**Searching among crystals with the Heusler structure for a given bulk modulus**

This section searches 13 crystals with the Heusler structure for a crystal with a bulk modulus of 37.31 GPa, to within 7.00 GPa. Each candidate in turn is calculated in UPET with PET-OMat-S.

As a starting point, the volume per atom of each candidate is taken from earlier calculations and shown in the table.

| candidate | volume per atom (Å³) |
|---|---|
| TiMn2Mo | 13.14 |
| VCo2Pb | 14.43 |
| LiNi2Si | 10.55 |
| AlFe2Sn | 13.46 |
| TiGa2Ag | 16.77 |
| LiNi2Ge | 11.37 |
| LiIn2Pt | 18.05 |
| TiCr2Mo | 13.67 |
| Li2LaPb | 22.67 |
| LiNi2Sn | 13.43 |
| CdCu2Pb | 18.66 |
| TiBeCo2 | 10.88 |
| KNa2P | 24.01 |

Earlier results for crystals with the Heusler structure show that those with a larger volume per atom mostly have a lower bulk modulus. This trend guides the choice of candidates.

The first candidate is LiNi2Ge, whose bulk modulus comes out at 131.02 GPa.

The result lies above the target. The next candidate therefore has a larger volume per atom, namely LiIn2Pt at 18.05 Å³, and gives 84.27 GPa.

With the last value too high, Li2LaPb is taken next, as its volume per atom (22.67 Å³) is larger. The calculation yields 36.63 GPa.

The calculation for Li2LaPb gives 36.63 GPa, which meets the target. In all, three runs were needed.